### Finding the biaxial strain in the (001) plane that gives ZrTaC2 (P4/mmm) a chosen Fermi velocity

Using PBEsol in FLEUR, we search for the biaxial strain in the (001) plane at which the Fermi velocity of ZrTaC2 (P4/mmm) comes to 7.38 ×10⁵ m/s, allowing a deviation of 0.01 ×10⁵ m/s. The geometries rest on PBE, with which we relax each crystal before the calculations reported here. We can run the calculation only at -1.6, -0.8, 0, +0.8 and +1.6 %.

The first run, at −0.8 %, gives 7.44 ×10⁵ m/s. The value exceeds the target, and one point alone gives no direction. We therefore run at +0.8 % and find 7.40 ×10⁵ m/s. A linear estimate from the last two runs places the target near +1.60 %. We run at +1.6 %, the closest available setting, and obtain 7.38 ×10⁵ m/s. The value falls within the tolerance, which concludes the search.